**Selecting from crystals of space group P2/m by longitudinal speed of sound**

Among 11 crystals of space group P2/m, one with a longitudinal speed of sound of 5.608 km/s, within 0.100 km/s, is sought. Candidates are calculated one at a time with PET-OMat-S in UPET.

Known for all candidates is the mean atomic mass, listed here:

| candidate | mean atomic mass (u) |
|---|---|
| Sc7GaN8 | 31.03 |
| CoNiW2Si8 | 59.17 |
| HfTiNb2N4 | 58.52 |
| TiTaNb2C4 | 57.83 |
| Pb4TeSeS2 | 137.44 |
| Ta3IrO8 | 71.92 |
| Co3Ni4Pd | 64.75 |
| Co2NiAuSn4 | 106.05 |
| Y2ScInN4 | 49.20 |
| CoNi2AuSn4 | 106.02 |
| AlCo2Ag3 | 78.08 |

Earlier results for crystals of space group P2/m link mean atomic mass and longitudinal speed of sound: where the mean atomic mass is higher, the longitudinal speed of sound is mostly lower. This rule guides the search. The first calculation, for Pb4TeSeS2, gives 3.180 km/s. That lies below the target. Choosing a lower mean atomic mass leads to CoNi2AuSn4, at 106.02 u, which gives 4.013 km/s. A straight line through the last two results puts the target at a mean atomic mass of about 45.86 u. Of those left, Y2ScInN4 comes nearest (49.20 u), and it gives 7.032 km/s. The last two results, joined by a straight line, suggest a mean atomic mass of about 76.00 u. Among the remaining crystals, AlCo2Ag3 at 78.08 u is closest. It gives 4.160 km/s. A linear estimate puts the target near a mean atomic mass of 63.52 u, so Co3Ni4Pd, the nearest remaining at 64.75 u, comes next. The result is 5.653 km/s. It is therefore the crystal that was sought, and no further candidates need checking.